# Strain along [110] under uniaxial stress needed for a given volume per atom of BaMn2Sb2 (I4/mmm)

Which strain along [110] under uniaxial stress gives BaMn2Sb2 (I4/mmm) a volume per atom of 26.380 Å³, within 0.020 Å³? Runs with MACE-MPA-0 in MACE are used to find it. Runs are available only at -2.4, -1.2, 0, +1.2 and +2.4 %.

The first run, at 0 %, gives 26.168 Å³. The last result was too low. The next setting was chosen on the side indicated by a known effect. That effect is that stretching a crystal usually gives it more volume. With +1.2 %, the value is 26.277 Å³.

The last two runs, joined by a straight line, point to about +2.3 %. The next run is at +2.4 %, the nearest setting. It gives 26.393 Å³. This is within the tolerance of the target, so the search stops.